Task: find which of 10 sheets that contain tungsten had an effective hole mass of 0.99 mₑ, within 0.03 mₑ. The effective hole mass was calculated with r2SCAN+D3(BJ) in VASP, one candidate at a time. The band gap of each candidate was already known from earlier calculations:

| candidate | form | band gap (eV) |
|---|---|---|
| W3MoS8 | 2 layers | 1.4 |
| W4Se7S | single layer | 1.7 |
| W3MoTeS7 | 2 layers | 1.1 |
| W2Se3S | single layer | 1.7 |
| WMoTeSe3 | 2 layers | 1.1 |
| WMo3S8 | 2 layers | 1.3 |
| WMoSe2S2 | 5 layers | 1.0 |
| WMoSe4 | single layer | 1.6 |
| WMo2Se3S3 | single layer | 1.7 |
| W3SeS5 | 2 layers | 1.4 |

The next candidate was chosen using earlier results for sheets that contain tungsten, in which a larger band gap mostly came with a smaller effective hole mass.

1. Started with WMo2Se3S3, which gave 0.53 mₑ.
2. Since the value was too low, the next candidate needed a smaller band gap. WMo3S8, at 1.3 eV, was run and gave 1.03 mₑ.
3. The last result was above the target. Next was W3MoS8, chosen for its larger band gap of 1.4 eV, and it gave 0.98 mₑ.

That matched the target of 0.99 mₑ within the tolerance, and the search among crystals stopped here.